Calculations with PBE+D3(BJ) in GPAW were used to find at which biaxial strain in the (0001) plane the density of MoSe2 (P6_3/mmc) came to 6.957 g/cm³, within 0.030 g/cm³. The calculations could be set up only at the following settings: -3, -1.5, 0, +1.5 and +3 %.

A first run was made at 0 %, giving 7.142 g/cm³. The value so far was too high. Since stretching a crystal usually lowers its density, the next run used +1.5 %, which gave 6.974 g/cm³. Since this lay within the tolerance, the search was complete.